## Search over pressure for a chosen band gap of BaClF (P4/nmm)

The band gap of BaClF (P4/nmm) depends on the pressure, and HSE06@PBE runs in GPAW 26.7.0 are used to find where it reaches 6.822 eV, within 0.007 eV. A prior relaxation with r2SCAN provided the crystal structures for these calculations. Runs are available only at the following settings: 0, 1.5, 3 and 4.5 GPa.

Starting at 4.5 GPa, the run returns 6.735 eV. With the first run at an end of the range and its value too low, only one direction is left to explore. The workflow continues with 1.5 GPa: 6.821 eV. This is within the tolerance of the target, and the search ends after two runs.